Here we look for a biaxial strain in the (0001) plane that brings the minimum direct gap of MoS2 (P6_3/mmc) to 1.80 eV. The tolerance is 0.02 eV. The runs use PBE+D3(BJ) in GPAW 26.7.0. Keep the available settings in mind. They are -1, 0, +1 and +2 %, and nothing in between.

The first try is at 0 %, and it gives 1.69 eV. Too low. We do not yet know which way the setting should move. A second run at -1 % gives 1.80 eV. The search ends here, after two runs, since this result meets the target within the tolerance.